Setting the strain normal to the plane of SnSiO4 (Pmn2_1) by variation of biaxial strain in the (001) plane

For SnSiO4 (Pmn2_1), the biaxial strain in the (001) plane was sought at which the strain normal to the plane equalled -0.609 % to within 0.100 %. The strain normal to the plane was calculated with vdW-DF-C09 using SIESTA. No settings other than -1, -0.5, +0.5 and +1 % could be used for the runs.

A first calculation was carried out at -1 % and gave 1.184 %. The current value was too high, and because a crystal that is stretched in a plane usually gets thinner across it, the search turned to the side this implied. At -0.5 % the result was 0.569 %.

Drawing a straight line through the two most recent results gave an estimate of about +0.46 %. At +0.5 %, the nearest setting available, the value was -0.589 %. This met the target of -0.609 % within the tolerance, and no further runs were made.